## Adjustment of biaxial strain in the (001) plane to set the density of CuSe2 (Pnnm)

The aim was to find the biaxial strain in the (001) plane at which the density of CuSe2 (Pnnm) reached 6.272 g/cm³, within 0.008 g/cm³. This was answered with PBEsol calculations in SIESTA. No runs were possible between or beyond the listed settings, which were -1.6, -0.8, 0, +0.8 and +1.6 %.

The run at 0 % came first and gave 6.294 g/cm³. The result up to this point was too high, and stretching a crystal usually lowers its density. The search therefore went on with +1.6 %, which gave 6.210 g/cm³. Since the target fell between the runs at 0 % and +1.6 %, +0.8 % was tried next and gave 6.253 g/cm³. Neither 0 % nor +0.8 %, adjacent among the available settings, gave a result within the tolerance, although 6.272 g/cm³ lay between their results. Interpolating linearly between the two suggested about +0.43 %. The better result came from +0.8 %, with 6.253 g/cm³.